Using r2SCAN in VASP, I searched for the thickness of a film with (001) faces that brings the work function of ZrSi2 (Cmcm) to 4.419 eV, within 0.010 eV. I took the crystal structures as relaxed with PBEsol and did not relax them again. The settings are limited to 3.7, 5.5, 7.3 and 9.1 Å, so any run has to use one of them.

I started at 3.7 Å, which gave 4.207 eV. The first run, made at the limit of the available settings, produced a value that was too low. All remaining candidates therefore lay on one side of it, and of these I took 5.5 Å, which gave 4.281 eV. Closer, but not yet there. Going further, to 7.3 Å, gave 4.329 eV. Since the last step helped but fell short, I moved on to 9.1 Å, which gave 4.417 eV. Since this lies within the tolerance, no further runs were needed. The search took four runs in total.